**Finding the biaxial strain in the (001) plane that gives WO3 (P4/nmm) a target strain normal to the plane**

This search asks at which biaxial strain in the (001) plane the strain normal to the plane of WO3 (P4/nmm) reaches 0.6 %, within 0.1 %. LDA calculations in VASP answer it. For this question, the data set offers runs at -1.6, -0.8, +0.8 and +1.6 % and nowhere else.

We start at +1.6 % and obtain −1.1 %.
Because the value is too low and a crystal that is stretched in a plane usually gets thinner across it, the search chooses −0.8 % next. That run returns 0.6 %.
The target, 0.6 %, is reached within the tolerance, and the search stops.